At which share of O replaced by Se does the volume per atom of HfTa3O8 (Pmmm) reach 15.28 Å³, within 0.60 Å³? This is answered here by calculations with PBEsol in the unnamed plane-wave code. For reference, the available settings are 0, 37.5, 62.5, 87.5 and 100 %, and no others.

The search starts at 62.5 %, with a result of 19.25 Å³. That lies too high. To see how the value responds, a second run follows at 87.5 %, giving 22.50 Å³. From the last two runs, a linear estimate gives roughly 32 %. The next run is at 37.5 %, the nearest available setting, with a result of 15.67 Å³. This falls within the tolerance, so the search is complete.